### Which of the crystals of space group P-6 meets a target electron–phonon coupling constant

The aim is to find, among 9 crystals of space group P-6, one with an electron–phonon coupling constant of 0.68, give or take 0.02. Candidates are calculated one by one with PBEsol in the unnamed code. Each candidate's Drude plasma energy is available from earlier work, summarised here:

| candidate | Drude plasma energy (eV) |
|---|---|
| Ta2VN3 | 2.81 |
| Ta2NbN3 | 3.25 |
| TaNbVN3 | 2.83 |
| TiTaVN3 | 3.17 |
| Ta2WN3 | 4.42 |
| TaWMoP3 | 3.69 |
| ZrTaVN3 | 3.19 |
| HfTaVN3 | 3.16 |
| Ta2MoN3 | 4.25 |

In earlier results for crystals of space group P-6, a larger electron–phonon coupling constant mostly came with a higher Drude plasma energy, so the Drude plasma energy serves as a guide.

1. We start with TaWMoP3. Its electron–phonon coupling constant comes out at 0.23.
2. That is too low, so a crystal with a higher Drude plasma energy is next: Ta2WN3, whose Drude plasma energy is 4.42 eV. It gives 0.67.

This is the crystal we were looking for, found after two runs.